### Finding the biaxial strain in the (001) plane that gives Si5GeN8 (Pm) the wanted band gap

The question is simple to state: what biaxial strain in the (001) plane gives Si5GeN8 (Pm) a band gap of 4.63 eV, to within 0.01 eV? Calculations with SCAN in VASP provide the answer. The geometries were fixed in advance by a relaxation with PBE, and these calculations used them as they were. I can only run the calculation at the following settings: -2.4, -1.6, -0.8 and 0 %.

My first run is at 0 %. The result is 4.44 eV.

My first run used a setting at the end of the range, and its value came out too low. Only settings on one side remain, so I try -0.8 % next, which gives 4.53 eV.

From the last two runs, a straight line suggests about -1.69 %. I take -1.6 %, the nearest available setting, which gives 4.59 eV.

A straight line through the last two runs reaches the target at about -2.13 %. The nearest setting available is -2.4 %, which gives 4.63 eV.

With this I have reached 4.63 eV within the tolerance, after four runs in all.